# Locating a crystal with a given maximum zone-centre phonon frequency without LO shift among crystals that contain tellurium

A maximum zone-centre phonon frequency without LO shift of 162 cm⁻¹ is wanted, within 7 cm⁻¹. The candidates are 10 crystals that contain tellurium. Each is calculated in turn, with PBE in GPAW.

The table below gives the known mean atomic mass of every candidate.

```
candidate,structure,mean atomic mass (u)
ZnHgTeS,Pmm2,106
FeTe,NiAs type,92
MgCdTeS,P3m1,74
ZnCdTe2,P3m1,108
Li2CuTeS3I,Cm,54
MnCdTe2,Pmn2_1,106
GeTe,R3m,100
InTe,I4/mcm,121
HgPbTeS,R3m,142
HgZnTe2,P-4m2,130
```

Among crystals that contain tellurium, a higher mean atomic mass has mostly been found together with a lower maximum zone-centre phonon frequency without LO shift. The choice of candidates is guided by this. The first choice is MgCdTeS, with a result of 333 cm⁻¹. This is too high. So a crystal with a higher mean atomic mass is taken next: HgZnTe2, with 130 u. It gives 161 cm⁻¹. This is the crystal that was looked for, and the search ends.